Which of 11 films with (10-10) faces has a maximum atomic spin moment of 1.822 μB, within 0.100 μB? The maximum atomic spin moment is calculated for one candidate at a time with PBE in VASP.

The table lists the density of states near the Fermi level of each candidate as obtained in earlier calculations.

```
candidate        crystal structure                    film  DOS within 0.2 eV of the Fermi level (states/eV per atom)
MnTe(10-10)              NiAs type                  14.6 Å                                                        0.6
TaCo2(10-10)              P6_3/mmc                   4.1 Å                                                        1.3
CoAg(10-10)                   R-3m                   5.5 Å                                                        1.2
CoRh(10-10)              NiAs type                   9.2 Å                                                        1.3
Ta4V2C3(10-10)                   –   8 Å, V at the surface                                                        0.7
CrTe(10-10)              NiAs type                   3.6 Å                                                        0.4
Mn3CdTe4(10-10)              P-3m1                   7.3 Å                                                        0.6
FeNi(10-10)                   R-3m                   3.6 Å                                                        1.2
MnCrSe2(10-10)               P-3m1                   6.6 Å                                                        0.6
TiFeS2(10-10)                P-3m1                  11.6 Å                                                        0.7
Fe3Si2Ge(10-10)                  –  7 Å, Ge at the surface                                                        0.9
```

For films with (10-10) faces, earlier results indicate that the maximum atomic spin moment mostly falls as the density of states near the Fermi level rises: a higher density of states near the Fermi level usually means a smaller maximum atomic spin moment. This informs the selection. For Mn3CdTe4(10-10), the first candidate, the maximum atomic spin moment comes out as 3.944 μB. The value is too high. CoAg(10-10) is calculated next, because its density of states near the Fermi level of 1.2 states/eV per atom is higher. The result is 1.834 μB. This meets the target of 1.822 μB within the tolerance, so the crystal is the one looked for.